Using UPET 0.3.1 and PET-OMAD-S, we look for the pressure at which the calculated mean nearest-neighbour distance of AlCu (CsCl type) equals 2.532 Å, allowing a deviation of 0.002 Å. For this task, the runs have been set up at 0, 2, 4, 6 and 8 GPa and at no other settings.

Our first run is at 0 GPa, and it comes out at 2.559 Å. Our current result is too high, and we know that pressure usually brings the atoms closer together. This tells us which side of the range to search, and the next run, with 2 GPa, gives 2.546 Å. A linear estimate from the last two runs puts the target at roughly 4.2 GPa. The nearest setting available is 4 GPa, which gives 2.533 Å. Since the value now falls within the tolerance, no further runs are needed, and the search finishes after three runs.